Target: a mean nearest-neighbour distance of 2.5075 Å ± 0.0004 Å for Zn4Ni3Cu (I4/mmm), by adjusting the biaxial strain in the (001) plane. Calculations: PBEsol, VASP 6.6.1. Runs are restricted to -0.8, 0, +0.8 and +1.6 %, and no other settings can be requested.

Starting at 0 %, the result is 2.5132 Å.

The result lies above the target. To find the direction, a second run at +1.6 % follows, giving 2.5075 Å. That is close enough to the target of 2.5075 Å, and no further runs are needed.